We want the biaxial strain in the (11-20) plane at which the strain normal to the plane of Zn3SeS2 (P3m1) reaches -0.9 %, within 0.2 %, and we find it with PBE calculations in VASP 6.6.1. The runs are limited to -2.4, -1.2, +1.2 and +2.4 %, and nothing in between.

At -2.4 %, our first calculation gives 1.8 %.

Right now we are too high. Here the physics helps: a crystal that is stretched in a plane usually gets thinner across it. That points us to +1.2 %, which gives -0.8 %. We are within the tolerance now, so we can stop. In total it takes two runs.